The search described here concerns the biaxial strain in the (111) plane at which the density of VTlAgF6 (F-43m) attains 5.207 g/cm³, allowing a deviation of 0.006 g/cm³. It relies on calculations with r2SCAN, run in VASP. Only the settings -4.5, -3, -1.5 and 0 % are accessible to calculation.

The search begins at -1.5 %, where the result is 5.170 g/cm³. The result so far is too low. The relation that stretching a crystal usually lowers its density determines the side on which the search continues, and the calculation at -4.5 % yields 5.254 g/cm³. According to a linear estimate from the last two runs, the target lies at about -2.8 %. The calculation is carried out at -3 %, the nearest available setting, and produces 5.206 g/cm³. This agrees with the target within the tolerance, so no further calculation is required.

For reference, the runs are tabulated below in the order of their execution.

\begin{tabular}{lr}
\hline
strain (\%) & density (g/cm³) \\
\hline
-1.5 & 5.170 \\
-4.5 & 5.254 \\
-3 & 5.206 \\
\hline
\end{tabular}